This search looks for the strain along [1-100] under uniaxial stress that brings the volume per atom of MgCd2Se3 (P3m1) to 28.84 Å³, with a tolerance of 0.02 Å³, using PBE calculations run in SIESTA 5.4.2. We were able to run the calculations at 0, +1.5, +3 and +4.5 %, and at no other settings.

The first run, at 0 %, gives 28.59 Å³.

With the value too low, the choice of the next setting follows from the fact that stretching a crystal usually gives it more volume. Accordingly, +3 % is tried next, and it yields 28.84 Å³. This lies within the tolerance, which completes the search.